A series of PBE calculations with Quantum ESPRESSO was used to identify the biaxial strain in the (0001) plane at which the minimum direct gap of RbPb2PBr2 (P-6m2) comes to 0.22 eV, within 0.01 eV. Calculations are available only at the following settings: -2, -1, 0, +1 and +2 %.

The first setting, -2 %, gives a value of 0.43 eV. The first run used the extreme setting and returned a value that was too high. This left settings on a single side of it, of which -1 % was tried next. The result was 0.36 eV. The straight line through the last two points meets the target at roughly +1.0 %. We therefore ran +1 %, the nearest available setting, and obtained 0.22 eV. With the target of 0.22 eV reproduced within the tolerance, the search is complete.